**Selection of crystals with the Heusler structure that contain antimony by elastic constant C11**

The question was which of 11 crystals with the Heusler structure that contain antimony had an elastic constant C11 of 147.6 GPa, within 4.0 GPa. The elastic constant C11 was calculated for one candidate at a time with PBEsol in VASP 6.6.1.

The formation energy of each candidate, known from earlier calculations, was as follows.

| candidate | formation energy (eV/atom) |
|---|---|
| Li2CuSb | -0.280 |
| NaAu2Sb | -0.158 |
| NaAg2Sb | -0.100 |
| FeNi2Sb | -0.010 |
| InNi2Sb | 0.013 |
| KNa2Sb | -0.437 |
| Ca2AgSb | -0.692 |
| NaLi2Sb | -0.589 |
| KLi2Sb | -0.517 |
| Ca2HgSb | -0.780 |
| Mg2AgSb | -0.148 |

In earlier results for crystals with the Heusler structure that contain antimony, those with a higher formation energy tended to have a higher elastic constant C11. Candidates were chosen with this in mind.

The search began with NaLi2Sb, which gave 52.4 GPa. The value lay below the target, so InNi2Sb, with a higher formation energy (0.013 eV/atom), followed. It gave 146.0 GPa. The crystal therefore met the requirement, and the search stopped here.